### Selecting one of the crystals that contain selenium by its maximum zone-centre phonon frequency without LO shift

A maximum zone-centre phonon frequency without LO shift of 346.9 cm⁻¹, within 8.0 cm⁻¹, is sought among 14 crystals that contain selenium. Candidates are calculated one after another with PET-OMAD-S in UPET 0.3.1. For all candidates, the mean atomic mass is known in advance. The values are as follows.

```
candidate    structure  mean atomic mass (u)
InAgSe2           R-3m                  95.2
TaNbCu6Se8       P-42m                  80.4
Hg4TeSe2S           Cm                 140.0
TaVSe5            I4mm                  89.5
Mg5TeSe4          Imm2                  56.5
Be3CdSe3S          R3m                  51.1
Na3PSe3          P2_13                  48.1
Mg3ZnTeSe2S       Amm2                  57.0
CdHgSeS            R3m                 106.0
HfZnCu2Se4         I-4                  85.9
SnPbTeSe        P4/mmm                 133.1
Cd5SeS4             Cm                  76.9
Pb3SeS2         I4/mmm                 127.4
YSe          rock salt                  83.9
```

Earlier results for crystals that contain selenium suggest a rule. A higher mean atomic mass mostly comes with a lower maximum zone-centre phonon frequency without LO shift. Candidates were chosen with this in mind. The search begins with CdHgSeS, which gives 255.7 cm⁻¹. This is too low. A crystal with a lower mean atomic mass is next. This is TaNbCu6Se8, with a mean atomic mass of 80.4 u. It gives 309.0 cm⁻¹. The last two results define a straight line. It reaches the target near a mean atomic mass of 62.2 u. Mg3ZnTeSe2S, with 57.0 u, is closest. It yields 315.5 cm⁻¹. The value is too low. The search moves to a lower mean atomic mass. Na3PSe3, with 48.1 u, gives 347.8 cm⁻¹. This is the crystal that was looked for. No further crystals were checked.